## Volume per atom of NiPd3Pt4Si8 (Pm) as a function of biaxial strain in the (001) plane

The goal is the biaxial strain in the (001) plane at which NiPd3Pt4Si8 (Pm) has a volume per atom of 14.932 Å³, to within 0.020 Å³. Runs use r2SCAN in VASP. Runs are only possible at the settings 0, +1, +2 and +3 %.

A first run at +3 % yields 15.102 Å³.

So far the result is too high. It is known that stretching a crystal usually gives it more volume, so +2 % is the next setting to try. It gives 14.945 Å³. That is close enough to the target of 14.932 Å³, and no further runs are needed.